We look for the share of Nb replaced by In that brings the volume per atom of Nb (bcc) to 23.934 Å³, allowing a tolerance of 0.800 Å³. The calculations use PBEsol in VASP 6.6.1. Since calculations could be done at 0, 25, 50, 75 and 100 % only, the question must be answered among these values.

The first run, at 0 %, gives 17.471 Å³. Starting from the end of the range gave a value that was too low. That leaves settings on one side only. With 50 % the result is 18.929 Å³. That was in the right direction but fell short, so the next run is at 75 %, further along, which gives 21.672 Å³. Drawing a straight line through the last two results, we expect the target near 96 %. We therefore run at 100 %, the closest available setting, and obtain 25.895 Å³. Neither 75 % nor 100 % gives a result within the tolerance, although 23.934 Å³ lies between their results and the two are adjacent settings. The best we can report is 100 %, with 25.895 Å³. A linear estimate places the target near 88 %.